Which of these 11 crystals that contain sulfur has a density of 5.42 g/cm³, within 0.10 g/cm³? We find out by calculating density for one candidate after another with BEEF-vdW in VASP 6.6.1. The table below gives the mean atomic mass for all candidates, known in advance.

```
candidate            mean atomic mass (u)
TiZnCu2Se2S2 (Fmm2)                    58
LiGaS2 (I-42d)                         35
CdAu2GeS4 (Amm2)                       88
BS (wurtzite)                          21
Ti3NiS6 (R-3)                          39
Sr2Sb2S3O2 (C2/m)                      61
ZnCu2PbSe2S2 (Fmm2)                    78
ZnCu2SnSe3S (Cm)                       73
Cu2ZnSnS4 (I-42m)                      55
AgHgSCl (Pmma)                         94
Bi2SO2 (Pnnm)                          96
```

Here's a helpful pattern: among crystals that contain sulfur, the mean atomic mass and the density tend to rise together. A higher mean atomic mass mostly means a higher density. We start with CdAu2GeS4, and its density comes out at 5.99 g/cm³. Too high. Next is ZnCu2PbSe2S2, whose mean atomic mass is lower at 78 u, and it gives 5.47 g/cm³. This crystal fits, and the search ends after two runs.